The question addressed here is which of 8 crystals that contain iron has a volume per atom of 14.92 Å³, within 0.20 Å³. The volume per atom is calculated with PBE in VASP 6.6.1, one candidate at a time. The following table gives the mean atomic mass of every candidate, which is known in advance.

| candidate | mean atomic mass (u) |
|---|---|
| Fe2Cu19Au7 (P4mm) | 96.4 |
| InFe2Co4Ge (R-3m) | 66.9 |
| Zr6FeTe2 (P-62m) | 95.4 |
| Pr2TbFe3Ru8 (Immm) | 101.2 |
| GaFeBi2O6 (R3) | 64.0 |
| Fe2P (P-62m) | 47.6 |
| YFe2ReSi2 (Cmmm) | 73.8 |
| LuFeC2 (Amm2) | 63.7 |

Earlier results for crystals that contain iron show that those with a higher mean atomic mass mostly have a larger volume per atom. This guides the choice of candidates.

1. A first calculation for LuFeC2 yields 11.63 Å³.
2. This is too low, so a crystal with a higher mean atomic mass is taken next: YFe2ReSi2, whose mean atomic mass is 73.8 u. It gives 14.98 Å³.

Having reached the target after two runs, the search ends with this crystal.